## Selecting one of the oxygen-doped crystals that contain nitrogen by its substitution energy

The question here is which of 12 oxygen-doped crystals that contain nitrogen has a substitution energy of −1.054 eV, to within 0.100 eV. I calculated the substitution energy of the candidates one after another with r2SCAN, using the unnamed plane-wave code.

The following table gives the previously calculated change in volume per atom for each candidate.

| candidate | crystal structure | defect | change in volume (%) |
|---|---|---|---|
| AlN | zinc blende | O-doped, cell of 54 atoms | −0.099 |
| Nb4CN2 | I-4m2 | O-doped, cell of 35 atoms | −0.014 |
| ScN | P6_3/mmc | O-doped, cell of 32 atoms | −0.311 |
| Cr2N | P-31m | O-doped, cell of 27 atoms | 0.142 |
| Sc4AlN5 | I4/m | O-doped, cell of 30 atoms | −0.276 |
| Sc3HfN4 | Pm-3m | O-doped, cell of 32 atoms | −0.121 |
| Zr4Hf3N7 | C2/m | O-doped, cell of 28 atoms | 0.034 |
| Ti6C5N | C2/m | O-doped, cell of 36 atoms | −0.226 |
| HfN | rock salt | O-doped, cell of 32 atoms | 0.258 |
| Hf8CN4 | R-3m | O-doped, cell of 26 atoms | −0.082 |
| Ta2W2CN3 | P3m1 | O-doped, cell of 32 atoms | 0.652 |
| ZrMoN2 | P-6m2 | O-doped, cell of 36 atoms | 0.296 |

Among oxygen-doped crystals that contain nitrogen, a larger change in volume per atom has in earlier calculations mostly gone together with a higher substitution energy, and I relied on this to choose the next candidate.

I started the search with O-doped Ti6C5N, whose substitution energy came out as −3.983 eV.

With the result too low, I selected O-doped ZrMoN2, which has a larger change in volume per atom of 0.296 %. It yielded −1.074 eV.

This crystal is therefore the one I was looking for.